Search over strain along [0001] under uniaxial stress for a chosen mean nearest-neighbour distance in TaN (WC type)

Search over the strain along [0001] under uniaxial stress for TaN (WC type), target mean nearest-neighbour distance 2.263 Å, tolerance 0.001 Å. Method PET-OMat-S, program UPET. Only the following settings are open for runs: 0, +1.2, +2.4 and +3.6 %.

The first calculation, at +2.4 %, yields 2.254 Å. With the value too low, +3.6 % is taken next, since stretching a crystal usually moves its atoms apart. Obtained: 2.262 Å. The target was 2.263 Å, and this result is within tolerance. Done.